### Finding the pressure that gives AlB2N3 (Amm2) a chosen minimum direct gap

For AlB2N3 (Amm2), we search for the pressure at which the minimum direct gap equals 3.73 eV within 0.02 eV. All runs use HSE06@PBE in GPAW. The structures come from a prior relaxation with PBE+D3(BJ). Runs are possible at 0, 1, 2, 3 and 4 GPa, and at no other setting.

We begin with 0 GPa. The result is 4.03 eV.

We start at the end of the available settings, and the value comes out too high. The remaining settings all lie on one side, so we take 1 GPa next and find 3.91 eV.

That moves toward the target but falls short, so the next run is at 2 GPa, which yields 3.81 eV.

The last two runs, joined by a straight line, reach the target near 2.8 GPa. The run at 3 GPa, the nearest setting, returns 3.72 eV.

The result meets the target 3.73 eV within the tolerance, and we stop here after four runs.